Finding the strain along [1-100] under uniaxial stress at which NiO (R-3m) reaches a set maximum zone-centre vibration frequency

Which strain along [1-100] under uniaxial stress brings the maximum zone-centre vibration frequency of NiO (R-3m) to 724.37 cm⁻¹, within 0.80 cm⁻¹? Calculations with rigid-ion Morse, done in LAMMPS 22 Jul 2025, settle this. The choice of setting is limited to -3, -2, -1 and 0 %.

Start at 0 %. The run gives 722.49 cm⁻¹.

Run 1 was at an end of the available range. The value was too low. The search continues on the one remaining side. Setting −1 % gives 726.52 cm⁻¹. Between −1 % and 0 % there is no further setting. The target 724.37 cm⁻¹ lies between their results. Neither is within the tolerance. We report 0 % as the closest, with 722.49 cm⁻¹. A straight line through the two results gives about −0.5 %.